The aim was a mean nearest-neighbour distance of 2.145 Å for MoN (NiAs type), with a tolerance of 0.002 Å, reached by varying the shear strain between [0001] and [11-20]. All runs were done in VASP at the PBEsol level. Runs were available for 0, +1.5, +3 and +4.5 %, and only for these.

The first run, at +4.5 %, gave 2.119 Å. Next came +3 %, which gave 2.132 Å. It was chosen because the first run, made at an extreme setting, had given a value that was too low, leaving settings on one side only.

From the last two runs, a linear estimate placed the target near +1.5 %. Since +1.5 % was the closest available setting, it was used, giving 2.146 Å. This was within the tolerance, and the search ended after three runs.